For Al2CS (R3m), the mean nearest-neighbour distance is to be brought to 1.91 Å within 0.01 Å by choosing the thickness of a film with (11-20) faces. Runs use PET-MAD-S 1.6 in UPET. Calculations are limited to 5.1, 6.8, 8.5 and 10.2 Å.

A first run is made at 6.8 Å. It gives 1.95 Å.

That is too high, and one run does not show which way to go. A second run at 10.2 Å gives 1.98 Å.

Further from the target than before. Reversing direction, the run at 5.1 Å gives 1.91 Å.

That is within the tolerance, so the search ends here.